## Finding the biaxial strain in the (001) plane that gives ZnCo6GeC2 (P4/mmm) the volume per atom I want

To find the biaxial strain in the (001) plane at which ZnCo6GeC2 (P4/mmm) has a volume per atom of 10.301 Å³ (within 0.020 Å³), I ran a series of r2SCAN calculations with the unnamed code. Keep in mind that the available settings are limited to -1.6, -0.8, 0, +0.8 and +1.6 %.

Starting at 0 %, the calculation yields 10.097 Å³. At this point the result is too low. We know that stretching a crystal usually gives it more volume, so the search moves to +0.8 %, and that run gives 10.201 Å³.

A straight line through the last two runs reaches the target at about +1.57 %. The nearest available setting is +1.6 %, which gives 10.309 Å³. With 10.309 Å³ at +1.6 %, the target of 10.301 Å³ is reached within tolerance, which took three runs.

Putting the runs together in the order they were made gives the following table.

| strain (%) | volume per atom (Å³) |
|---|---|
| 0 | 10.097 |
| 0.8 | 10.201 |
| 1.6 | 10.309 |